Sought: the biaxial strain in the (0001) plane at which LaAl2BiO6 (R32) has a band gap of 2.783 eV, within 0.007 eV. Calculated with PBE in GPAW. Runs are possible only at the following settings: -4.5, -3, -1.5 and 0 %.

A first run at 0 % yields 2.641 eV. Because the first run, at the end of the range, already came out too low, the search moves to the remaining side and continues with −1.5 %: 2.711 eV.

By a straight line through the last two runs, the target lies near −3.0 %. At −3 %, the nearest available setting, the result is 2.761 eV. Going further, to −4.5 %, gives 2.785 eV. This meets the target within the tolerance. The search ends after four runs.

For reference, the complete sequence of runs is tabulated below.

```
strain (%)	band gap (eV)
0	2.641
-1.5	2.711
-3	2.761
-4.5	2.785
```